**How to find the thickness of a film with (110) faces that gives HfC (zinc blende) a wanted ionisation energy**

Using PBEsol in GPAW, we calculate the ionisation energy of HfC (zinc blende) at several settings of the thickness of a film with (110) faces, looking for the one that gives 3.810 eV within 0.030 eV. Runs are available at 3.5, 7.1, 10.6 and 14.1 Å and at no other settings.

We start at 10.6 Å and get 3.215 eV. That is too low. With one run we cannot yet tell which way to go, so we try 3.5 Å next and get 3.813 eV. This lies within the tolerance, so we are done.